Setting the lattice parameter c of HfTiPb2O6 (P4mm) by means of pressure

At which pressure does the lattice parameter c of HfTiPb2O6 (P4mm) come to 8.2174 Å, within 0.0300 Å? The search answers this with PBE calculations in VASP. Calculations are available only at 0, 5, 10, 15 and 20 GPa.

The first run is at 0 GPa. It gives 8.5135 Å. A result that is too high calls for a change of setting. The change is chosen because pressure usually shortens the lattice parameters. 10 GPa is taken next. It yields 8.1020 Å. A straight line through the last two runs reaches the target at about 7.2 GPa. The nearest available setting is 5 GPa. It gives 8.2231 Å. The result matches the target of 8.2174 Å within the tolerance. No further run is needed.